## Finding a match for a specified volume per atom among crystals of space group Immm that contain oxygen

We searched among 11 crystals of space group Immm that contain oxygen for one with a volume per atom of 12.455 Å³, within 0.200 Å³, calculating the volume per atom with PET-OMat-S in UPET 0.3.1 for one candidate at a time. Each candidate's mean atomic mass was known beforehand and is given in the table below.

| candidate | mean atomic mass (u) |
|---|---|
| MgZn2O3 | 33.8 |
| Ag2PdO2 | 70.8 |
| Ir3WO8 | 74.0 |
| BaY2PdO5 | 55.7 |
| Sr2MnO3 | 46.4 |
| Sr2FeO3 | 46.5 |
| Hf3GeO8 | 61.3 |
| Ba2PdO3 | 71.5 |
| Ti3SnO8 | 32.5 |
| Zr3VO8 | 37.7 |
| Mg2ZnO3 | 27.0 |

Since earlier results for crystals of space group Immm that contain oxygen show that a larger volume per atom is mostly found where the mean atomic mass is higher, the search was directed accordingly.

We began with Ba2PdO3, for which the calculation yields 18.127 Å³. The value exceeds the target, and we therefore selected MgZn2O3, whose mean atomic mass of 33.8 u is lower. Its calculation gives 10.029 Å³. Going by a linear estimate through the last two results, the target lies at a mean atomic mass near 45.1 u. Among the remaining crystals, Sr2MnO3 is closest with 46.4 u, and it gives 15.146 Å³. A straight line through the last two results puts the target at a mean atomic mass of about 39.8 u. Of those left, Zr3VO8 comes nearest (37.7 u), and it gives 12.415 Å³. The crystal thus meets the target of 12.455 Å³ within the tolerance and is the one the search was aimed at.